This section follows a search among 14 crystals of space group R-3 for a volume per atom of 10.1 Å³, within 0.3 Å³, in which the candidates are calculated one at a time with r2SCAN+rVV10 in the unnamed code.

The mean atomic mass is already known for every candidate and is listed in the table below.

```
candidate      mean atomic mass (u)
Ga2S3                          47.1
Li2NbBiO6                      41.2
CaSnO3                         41.4
La2SnPbO6                      70.0
TaNbAg2O6                      58.6
Cd4SiGeSn2O12                  49.0
NaBiO3                         56.0
CdSiO3                         37.7
MnNiO3                         32.3
Na2TaNbO6                      41.6
Ba2TaBiO6                      76.1
FeBr3                          73.9
MnSnO3                         44.3
Ni5AuSn6                      100.2
```

The candidates are chosen with a rule drawn from earlier results for crystals of space group R-3, in which those with a higher mean atomic mass have mostly shown a larger volume per atom.

1. For the first candidate, La2SnPbO6, the volume per atom is found to be 15.7 Å³.
2. This is too high, so a crystal with a lower mean atomic mass comes next: Ga2S3, whose mean atomic mass is 47.1 u. It gives 18.5 Å³.
3. That Ga2S3 moves the result away from the target runs against the rule of thumb and indicates that more than the mean atomic mass is involved. The search continues from here. Being too high, this points towards a lower mean atomic mass. The candidate MnNiO3, with a mean atomic mass of 32.3 u, gives 9.2 Å³.
4. A linear estimate through the last two points gives a mean atomic mass of about 33.7 u for the target. The remaining candidate closest to this is CdSiO3, with 37.7 u, and the calculation gives 10.3 Å³.

That agrees with 10.1 Å³ within the tolerance, so this crystal is the one we were looking for.